Which of the crystals of space group P-3m1 has the wanted effective hole mass

Our goal is an effective hole mass of 1.641 mₑ, within 0.100 mₑ, among 15 crystals of space group P-3m1. We run LDA in VASP on one candidate at a time. The table below lists the minimum direct gap of each candidate, taken from earlier calculations.

```
candidate,minimum direct gap (eV)
YScAl2O6,4.4
LaLuAl2O6,3.9
Ca5ZnO6,3.6
LuScAl2O6,4.4
Li2ZrN2,2.3
Sr2CaF6,7.0
LaSc2BiO6,2.1
Cs2TiF6,5.0
Ca2ZnO3,3.6
LaLuSc2O6,3.0
SrMg2N2,2.0
Sr2Bi2Se5,0.5
BaCa2Sb2,1.3
GaInSe2,0.4
Mg5ZnO6,3.7
```

We can use a trend from earlier results here. For crystals of space group P-3m1, those with a larger minimum direct gap mostly also have a larger effective hole mass.

For BaCa2Sb2, the first crystal we try, the result is 0.495 mₑ.

We are below the target. The next crystal, Ca5ZnO6, has a larger minimum direct gap (3.6 eV) and gives 0.885 mₑ.

To bring the result up, we choose Cs2TiF6, whose minimum direct gap of 5.0 eV is larger. Its result is 3.443 mₑ.

Drawing a straight line through the last two points, we expect the target near a minimum direct gap of 4.0 eV. We pick LaLuAl2O6 (3.9 eV), the nearest remaining, and get 1.696 mₑ.

This crystal meets the target of 1.641 mₑ within the tolerance, so we stop after four runs.